**Finding the pressure that gives CrAl3O6 (R3) a chosen lattice parameter c**

My aim was to find the pressure for which the lattice parameter c of CrAl3O6 (R3) comes to 13.1490 Å with an accuracy of 0.0060 Å. I did this with PBE in Quantum ESPRESSO 7.5. Only 0, 1.5, 3 and 6 GPa could be used as settings in my runs.

I began with a run at 0 GPa, which gave 13.2700 Å. Because pressure usually shortens the lattice parameters, and my value was too high, I tried 1.5 GPa next and obtained 13.2381 Å. I drew a straight line through my last two results, which crosses the target near 5.7 GPa. The nearest setting available was 6 GPa, giving 13.1474 Å. Since this lies within the tolerance, I took it as the final result and stopped.